A target density of 5.55 g/cm³, with a tolerance of 0.02 g/cm³, is set for ZnInAsTe (R3m). The required share of As replaced by P is located by calculations with MACE-MPA-0+D3(BJ) in MACE. Runs are restricted to 0, 33.3, 66.7 and 100 %.

The search is started at 100 %, where 5.21 g/cm³ is obtained. 66.7 % was chosen next and gave 5.34 g/cm³. It was selected because the first run, made at an extreme setting, gave a value that was too low, which leaves only the settings on one side. From a straight line through the two most recent results, the target is expected near 13 %. At 0 %, the closest available setting, 5.56 g/cm³ is obtained. The tolerance is met, and the search is concluded after three runs.